This search looks for the strain along [0001] under uniaxial stress that brings the transverse strain of AlIn2P3 (P3m1) to 0.221 %. A deviation of up to 0.040 % is accepted. All runs use GFN1-xTB in tblite. Only the settings -1.6, -0.8, +0.8 and +1.6 % were available for the runs.

We begin at +0.8 %. The result is −0.219 %. The value obtained so far is too low. Since a crystal that is stretched in one direction usually shrinks across it, the search moves to −1.6 %. This run gives 0.469 %. By a linear estimate, the target lies at roughly −0.73 %. The run is made at −0.8 %, the nearest available setting. It returns 0.230 %. The result falls within the tolerance. In total, the search took three runs.